**Finding the pressure that gives Ba2LaTaO6 (C2/m) a chosen band gap**

The question is at which pressure the band gap of Ba2LaTaO6 (C2/m) reaches 3.924 eV. A tolerance of 0.020 eV is allowed. Calculations with HLE17 in VASP answer it. A separate relaxation with HSE06 gave the crystal structures. Only the following settings can be computed: 0, 2.5, 5 and 10 GPa.

We start at 0 GPa. The result is 3.485 eV. An extreme setting was tried first. The value there is too low. Only one direction is left open. Setting 5 GPa is run next. It yields 3.728 eV. A straight line through the last two runs reaches the target at about 9.0 GPa. The nearest available setting is 10 GPa. It gives 3.923 eV. This matches the target of 3.924 eV within the tolerance. The search ends after three runs.